The target is a band gap of 0.85 eV for InAgS2 (R-3m), with a tolerance of 0.02 eV. The pressure is varied between runs, each calculated with HSE06 in VASP. At settings other than 0, 4, 8 and 16 GPa, no runs could be done.

At 4 GPa, the first calculation yields 0.92 eV.

Being too high, the result calls for a change of setting whose direction is not yet known. The run at 8 GPa gives 0.84 eV.

This lies within the tolerance, and the search ends after two runs.